This page records a search among 11 crystals of the NiAs type for a Fermi velocity of 10.291 ×10⁵ m/s, with a tolerance of 0.300 ×10⁵ m/s. Each candidate is calculated in turn with SCAN in VASP. Structures were not relaxed in these runs but taken from a prior relaxation with PBEsol. Below, each candidate is listed with its known mean atomic mass.

```
candidate	mean atomic mass (u)
FeTe	91.72
ZrN	52.62
PtSi	111.58
PtSn	156.90
CrSb	86.88
PdSe	92.70
FeS	43.95
FeSe	67.41
MoN	54.98
NbN	53.46
ScTe	86.28
```

For crystals of the NiAs type, previous results suggest that the Fermi velocity is usually higher when the mean atomic mass is higher. This steers the search. For PtSi, the first candidate, the calculated Fermi velocity is 9.752 ×10⁵ m/s. Too low, then, so we look for a higher mean atomic mass and pick PtSn (156.90 u). The result is 10.429 ×10⁵ m/s. This is the crystal in question, found after two runs.